## Finding the share of Si replaced by Sn that gives SiGe (zinc blende) the volume per atom I want

Which share of Si replaced by Sn brings the volume per atom of SiGe (zinc blende) to 27.9 Å³, within 0.3 Å³, can be answered with LDA calculations in VASP, and that is what was done here. We can run the calculation at 0, 25, 50, 75 and 100 % and at no other setting.

Starting at 75 %, the calculation yields 25.9 Å³.

That is too low, and since a single run does not show which way to go, a second run was made at 25 %, giving 22.4 Å³.

Reversing direction after a step the wrong way, the run at 100 % gives 27.8 Å³.

That is within the tolerance of the target, so the search stops here.